# Band gap of In2Si2O7 (C2/m) as a function of biaxial strain in the (100) plane

The question is: what biaxial strain in the (100) plane brings the band gap of In2Si2O7 (C2/m) to 2.45 eV, to within 0.01 eV? The calculations use PBE+D3(BJ) in SIESTA 5.4.2. Only the following settings can be used in a run: 0, +0.75, +1.5 and +2.25 %.

Starting at 0 %, the calculation gives 2.58 eV. The result of the first run, made at the edge of the range of settings, was above the target. This leaves settings on one side only. Of these, +0.75 % is run next, with the result 2.52 eV. The linear estimate from the last two runs is about +1.62 %. At +1.5 %, the nearest available setting, the result is 2.45 eV. No further runs are needed, because this value is within the tolerance. In total, the search took three runs.